The aim was to find the pressure at which the lattice parameter b of Al6Cu2Rh (C2/m) reached 5.940 Å, within 0.010 Å. This was determined by calculations with PBE in VASP. Only the settings 0, 5, 10 and 15 GPa were open to calculation.

At 5 GPa, the starting point, the result was 5.836 Å. It was known that pressure usually shortens the lattice parameters. As the value was too low, 0 GPa was chosen next, and it gave 5.942 Å. With this value inside the tolerance, the search was complete after two runs.